### Search over biaxial strain in the (001) plane for a given lattice thermal conductivity at 300 K of C (diamond)

This search varies the biaxial strain in the (001) plane for C (diamond). The target lattice thermal conductivity at 300 K is 2004.39 W/(m K), within 40.00 W/(m K). Each run is a calculation with PBEsol in VASP. Runs are possible only at -2, -1, 0, +1 and +2 %.

Start at +1 %. The run gives 2172.38 W/(m K). Above the target. One point gives no direction. Second run at +2 %: 1983.38 W/(m K).

This is close enough. The search stops. Interpolation between the runs puts exactly 2004.39 W/(m K) at about +1.89 %.